**NiAuSn (I4/mmm): adjusting strain along [100] under uniaxial stress to reach a required volume per atom**

The task is to find the strain along [100] under uniaxial stress at which NiAuSn (I4/mmm) has a volume per atom of 17.010 Å³, to within 0.008 Å³. Calculations with PBEsol, run in the unnamed plane-wave code, are used for this. Runs can be carried out at -1.5, -0.75, 0, +0.75 and +1.5 %, and at no other setting.

The search starts at 0 %. The result there is 16.964 Å³. The value so far is too low. Since stretching a crystal usually gives it more volume, the next setting is +0.75 %, which gives 17.005 Å³. This agrees with the target of 17.010 Å³ to within the tolerance, which ends the search after two runs.